The task is to locate the biaxial strain in the (111) plane at which InAs (rock salt) reaches a density of 7.16 g/cm³, with a tolerance of 0.01 g/cm³. Calculations were done with LDA in CP2K 2026.2. Runs are available only at -0.8, 0, +0.8 and +1.6 %.

Run 1 was made at 0 % and gave 7.11 g/cm³.

Current result: too low. It is known that stretching a crystal usually lowers its density. That points to -0.8 %, which gives 7.16 g/cm³.

Since this is within tolerance, the search ends after two runs.